Searching films that contain zinc for a target electron affinity

Among 16 films that contain zinc, we look for one whose electron affinity equals 3.3 eV to within 0.1 eV. The electron affinity is calculated with r2SCAN in VASP 6.6.1, one candidate after another. The starting point for these calculations was a set of structures already relaxed with PBE. From earlier calculations we already know the band gap of each candidate, as listed in the following table.

```
candidate           crystal structure                     film  band gap (eV)
ZnCd2SeS2(11-20)                 P3m1                    8.3 Å            2.1
Mg2Zn8Te5S5(11-20)                  –   8 Å, Te at the surface            2.8
ZnSe(110)                 zinc blende                   12.2 Å            2.1
MgZnO2(11-20)                     R3m                    4.9 Å            2.5
CaZn2Sb2(10-11)                 P-3m1                   10.4 Å            0.7
Mg3Zn2O5(110)                  I4/mmm                    6.4 Å            2.6
Mg4ZnS5(100)                     C2/m                   15.9 Å            1.7
ZnS(11-20)                        R3m                    7.7 Å            3.1
ZnAs(001)                        Pbca                   11.5 Å            0.9
Zn4CdSe5(11-20)                   R3m                    6.2 Å            2.2
Zn2Hg3Te4Se(010)                   Cm                    4.5 Å            1.8
ZnCdSeS(11-20)                   P3m1                    4.1 Å            2.9
Mg5Zn2O7(110)                       –  10 Å, Zn at the surface            1.6
Zn4SeS3(10-10)                      –  13 Å, Se at the surface            2.2
ZnSnSb2(110)                    I-42d                    9.0 Å            0.2
MgZn2HgO4(11-20)                 P3m1                    5.0 Å            1.5
```

Since earlier results for films that contain zinc mostly pair a larger band gap with a smaller electron affinity, we can use the band gap to steer the search among these candidates.

The search opens with Mg2Zn8Te5S5(11-20), whose calculated electron affinity is 3.1 eV.

As the last result is too low, we pick MgZnO2(11-20), whose band gap of 2.5 eV is smaller, and find 3.2 eV.

Since this is within the tolerance of the target, this crystal is the one we were looking for.